### Finding the biaxial strain in the (001) plane at which GaInAs2 (P-4m2) reaches a target strain normal to the plane

Calculations with revPBE in GPAW are used to find the biaxial strain in the (001) plane that brings the strain normal to the plane of GaInAs2 (P-4m2) to 1.40 %, within 0.10 %. Calculations can be done at -1.5, -0.75, +0.75 and +1.5 % and at no other setting.

At -0.75 %, the first run gives 0.69 %.

It is known that a crystal that is stretched in a plane usually gets thinner across it. With the current value too low, the search continues at -1.5 %, which yields 1.37 %.

With this value the target of 1.40 % is met, and no further run is needed.